To find a crystal with a band gap of 2.05 eV, within 0.07 eV, candidates from a set of 8 crystals that contain sulfur are calculated one by one. The calculations use PBE in VASP.

Listed below is the formation energy for each candidate, known from calculations carried out earlier.

```
candidate    structure  formation energy (eV/atom)
AlGaIn2S6        P-6m2                      -0.588
Na2SO             P31m                      -1.016
ZrTi2PbS6       P4/mmm                      -0.770
ZrHfW2S8          C2/m                      -0.959
NiPt3S4           Pmmm                      -0.387
Be3Cd2TeS4         R3m                      -0.559
Zr4SN4O             Cm                      -1.824
Al2Ga2Se3S3         P1                      -0.778
```

Within crystals that contain sulfur, previous results show an opposite trend between the two properties: as the formation energy increases, the band gap mostly decreases. The next candidate is chosen with this in mind.

1. The first candidate is ZrHfW2S8, and its band gap comes out as 0.00 eV.
2. That is below the target. The next candidate therefore has a lower formation energy: Zr4SN4O, at -1.824 eV/atom, which gives 2.01 eV.

It matches the target of 2.05 eV, so the search ends here.